The aim was to find, among 11 phosphorus-doped crystals, a crystal whose maximum gap near the Fermi level equals 0.6 eV to within 0.1 eV. Each candidate was calculated in turn using PBEsol in GPAW.

Prior calculations have established the change in volume per atom of all the candidates, and we summarise them as follows.

```json
[
  {"candidate": "SiGe2", "crystal structure": "F222", "defect": "P-doped, −1% biaxial strain in the (110) plane, cell of 30 atoms", "change in volume (%)": 0.164},
  {"candidate": "Ge6Te3SeS2", "crystal structure": "P1", "defect": "P-doped, cell of 24 atoms", "change in volume (%)": -1.599},
  {"candidate": "C", "crystal structure": "diamond", "defect": "P-doped, cell of 32 atoms", "change in volume (%)": 4.711},
  {"candidate": "Sr4Se3S", "crystal structure": "R-3m", "defect": "P-doped, cell of 32 atoms", "change in volume (%)": 0.595},
  {"candidate": "BAs", "crystal structure": "zinc blende", "defect": "P-doped, cell of 54 atoms", "change in volume (%)": -0.588},
  {"candidate": "Si3Ge2", "crystal structure": "Imm2", "defect": "P-doped, cell of 30 atoms", "change in volume (%)": -0.726},
  {"candidate": "AlB2Sb2As", "crystal structure": "P3m1", "defect": "P-doped, cell of 24 atoms", "change in volume (%)": -1.028},
  {"candidate": "Si9Ge", "crystal structure": "R3m", "defect": "P-doped, cell of 40 atoms", "change in volume (%)": -0.975},
  {"candidate": "MgSc2Se4", "crystal structure": "I4_1/amd", "defect": "P-doped, cell of 28 atoms", "change in volume (%)": -0.644},
  {"candidate": "Ba2ZrSnO6", "crystal structure": "P4/mmm", "defect": "P-doped, cell of 40 atoms", "change in volume (%)": 3.773},
  {"candidate": "GeC", "crystal structure": "P3m1", "defect": "P-doped, cell of 30 atoms", "change in volume (%)": 3.782}
]
```

Earlier data for phosphorus-doped crystals suggest that the change in volume per atom and the maximum gap near the Fermi level vary together: where the change in volume per atom is larger, the maximum gap near the Fermi level is mostly larger as well. The choice of candidates followed this pattern.

The search started with P-doped Sr4Se3S, yielding 1.6 eV. The result lies above the target. The next candidate, P-doped AlB2Sb2As, has a smaller change in volume per atom (-1.028 %) and gave 0.6 eV. As the value lies within the tolerance, this is the crystal sought, found after two runs.